The aim is to identify, among 13 crystals of space group C2/m, a crystal with a band gap of 4.46 eV within 0.20 eV, calculating the band gap of one candidate after another with r2SCAN+D3(BJ) in GPAW 26.7.0.

The following table gives, for each candidate, the mean nearest-neighbour distance obtained in earlier calculations.

```json
[
  {"candidate": "AlCl3", "mean nearest-neighbour distance (Å)": 2.321},
  {"candidate": "Bi2Sb2Te5S", "mean nearest-neighbour distance (Å)": 3.007},
  {"candidate": "AlTe", "mean nearest-neighbour distance (Å)": 2.603},
  {"candidate": "GaSe", "mean nearest-neighbour distance (Å)": 2.453},
  {"candidate": "SiI3", "mean nearest-neighbour distance (Å)": 2.422},
  {"candidate": "Hf3Te2Se2S2", "mean nearest-neighbour distance (Å)": 2.633},
  {"candidate": "ZrSeS", "mean nearest-neighbour distance (Å)": 2.594},
  {"candidate": "SiBr3", "mean nearest-neighbour distance (Å)": 2.209},
  {"candidate": "GeAs", "mean nearest-neighbour distance (Å)": 2.448},
  {"candidate": "W2Se3S", "mean nearest-neighbour distance (Å)": 2.465},
  {"candidate": "GaTe", "mean nearest-neighbour distance (Å)": 2.537},
  {"candidate": "Se", "mean nearest-neighbour distance (Å)": 2.636},
  {"candidate": "RuSe4", "mean nearest-neighbour distance (Å)": 2.423}
]
```

For crystals of space group C2/m, earlier calculations indicate that where the mean nearest-neighbour distance is larger, the band gap is mostly smaller. This trend steers the search.

1. Starting with RuSe4, the calculation gives 0.00 eV.
2. Since the result lies below the target, the next candidate should have a smaller mean nearest-neighbour distance. The crystal SiBr3, with 2.209 Å, gives 4.48 eV.

The value is close enough to the target of 4.46 eV, so the search ends with this crystal.